We want to find the biaxial strain in the (10-10) plane at which AlGaSbP (R3m) has a density of 4.09 g/cm³, give or take 0.02 g/cm³. To find it, we run PBE calculations in SIESTA. The available settings are limited to -3, -1.5, 0, +1.5 and +3 %.

The first calculation is done at +1.5 %. It comes out at 3.97 g/cm³. Our current value is too low, and stretching a crystal usually lowers its density. The search therefore moves to 0 %, which gives 4.06 g/cm³. Still short of the target, though closer. Going further, to -3 %, we obtain 4.23 g/cm³. Since the runs at -3 % and 0 % bracket the target, the next run is at -1.5 %, in between. The result is 4.14 g/cm³. Here the search finds no suitable setting. Neighbours -1.5 % and 0 % give results on either side of 4.09 g/cm³, and both are outside the tolerance. The best we can do is 0 %, at 4.06 g/cm³. Interpolating in a straight line between the two results, the target would be reached at about -0.6 %.

The following table gathers every run described so far, listed in the order they were made.

| strain (%) | density (g/cm³) |
|---|---|
| 1.5 | 3.97 |
| 0 | 4.06 |
| -3 | 4.23 |
| -1.5 | 4.14 |